Among 12 films that contain zinc, we look for one with a surface energy of 0.77 J/m², to within 0.03 J/m². Candidates are calculated one after another with PBE in VASP. The following table lists the mean nearest-neighbour distance of each candidate, known from earlier calculations.

| candidate | crystal structure | film | mean nearest-neighbour distance (Å) |
|---|---|---|---|
| LiZnN(110) | half-Heusler | 10.4 Å | 2.0692 |
| Li2Zn(11-20) | R3m | 8.5 Å | 2.5985 |
| MgZnCdTe3(11-20) | P3m1 | 9.1 Å | 2.7186 |
| SrZnAlSi2(11-20) | P3m1 | 4.2 Å | 2.5887 |
| ZnHg2Te3(100) | Imm2 | 9.1 Å | 2.7045 |
| NaYZnN2(100) | I4mm | 3.5 Å | 1.9589 |
| Zn2CdSe3(010) | Imm2 | 6.2 Å | 2.4752 |
| MgZnO2(11-20) | R3m | 8.2 Å | 1.9370 |
| Mg4ZnS5(100) | C2/m | 15.9 Å | 2.4600 |
| ZnSnO3(100) | C2/m | 19.0 Å | 1.9865 |
| Mg2ZnCdS4(11-20) | P3m1 | 4.0 Å | 2.3518 |
| Li2ZnCdP2(11-20) | R3m | 6.3 Å | 2.4844 |

Earlier results for films that contain zinc show that those with a larger mean nearest-neighbour distance mostly have a lower surface energy. This guides the choice of the next candidate.

ZnSnO3(100) is calculated first and gives 0.60 J/m². Too low. Next is a crystal with a smaller mean nearest-neighbour distance, namely MgZnO2(11-20) (1.9370 Å), which gives 1.10 J/m². A line through the last two points meets the target at a mean nearest-neighbour distance of about 1.9697 Å. NaYZnN2(100), with 1.9589 Å, lies closest and yields 0.75 J/m². This crystal meets the target 0.77 J/m² within the tolerance, so it is the one sought. The search ends after three runs.